For Na2SO (P31m), an in-plane stress of 1.1 GPa is wanted, within 0.1 GPa. The biaxial strain in the (0001) plane that gives it is found from MACE-MPA-0 calculations in MACE. Available settings: -2, -1, +1 and +2 %. No other settings can be run.

At +2 %, a first value of 1.3 GPa is obtained. −1 % is chosen next. The reason is that the current value is too high and more stretching needs more tensile stress. The run at −1 % gives −0.7 GPa.

The results at −1 % and +2 % lie on either side of the target. A run at +1 %, between the two, gives 0.7 GPa. Between +1 % and +2 %, no further settings are available. The target of 1.1 GPa falls between their results, but neither is within the tolerance. The closer value, 1.3 GPa, is given by +2 %. By a straight line between the two results, the target would be reached at about +1.7 %.